In this exercise we ask at which strain along [110] under uniaxial stress the density of Ta (bcc) reaches 16.457 g/cm³, within 0.007 g/cm³. We answer it with r2SCAN calculations in VASP 6.6.1. The available settings are limited to 0, +0.8, +1.6 and +2.4 %.

As a starting point we take 0 %, which gives 16.599 g/cm³. The current value is too high, and stretching a crystal usually lowers its density. Both together point to +0.8 % as the next setting. Running it gives 16.557 g/cm³.

The last two runs define a straight line that meets the target at around +2.70 %. At +2.4 %, the closest setting, we get 16.459 g/cm³. We are within the tolerance now, and the search stops.